Search among 15 crystals that contain lutetium for an elastic constant C11 of 186 GPa, within 10 GPa. Each elastic constant C11 is calculated separately, with SevenNet-l3i5 in SevenNet 0.13.0. We start from known values. Earlier calculations give the following volume per atom for the candidates:

```
candidate	structure	volume per atom (Å³)
Ce2LuYO6	P3m1	14.45
Lu2BiN	P4/nmm	21.86
Lu2ScAlO6	R3	11.86
Na3CaLuSe4	P-43m	30.67
Cs3LuBr6	Fm-3m	46.76
LuAlIn2O6	R3	12.02
Lu2YF9	P-3m1	14.27
LaLuO3	P3m1	14.74
LuAl2	cubic Laves	19.43
LuAl3O6	R3	9.74
Lu3GaO6	R-3	12.92
Lu4Zn2CuIr	R-3m	20.16
LuYBi2O6	P3m1	14.56
Cs2LiLuCl6	R-3m	30.10
LuCo4P2	P4_2/mnm	12.38
```

Earlier results for crystals that contain lutetium show a trend. Those with a larger volume per atom mostly have a lower elastic constant C11. This guides the choice.

First candidate: LuAl3O6, giving 362 GPa. Too high. Next comes a crystal with a larger volume per atom, Cs2LiLuCl6 (30.10 Å³). Result: 27 GPa. Draw a straight line through the last two results. The target falls at a volume per atom of roughly 20.44 Å³. Next: Lu4Zn2CuIr, with 20.16 Å³. It gives 117 GPa. From the last two results, a straight line gives a volume per atom of about 12.54 Å³. The candidate LuCo4P2, at 12.38 Å³, is nearest. It gives 245 GPa. By a linear estimate the target lies at a volume per atom near 15.97 Å³. Among those left, LaLuO3 is closest (14.74 Å³). Its result: 192 GPa. That is close enough to 186 GPa. This crystal is the answer.